At what share of Pt replaced by Au does VPt3 (I4/mmm) have a lattice parameter a of 3.9364 Å, within 0.0007 Å? This is determined by calculation, using CHGNet 0.3.0 in the chgnet package. The settings that can be calculated are 0, 3.7, 6.67 and 16.67 %. Values in between cannot be run.

We began at 3.7 %, which gives 3.9344 Å. That is too low. To establish the direction, a second run at 0 % was made, giving 3.9293 Å. That moved away from the target, so we went the other way, to 6.67 %, which gives 3.9362 Å. That lies within tolerance, and no further runs are needed.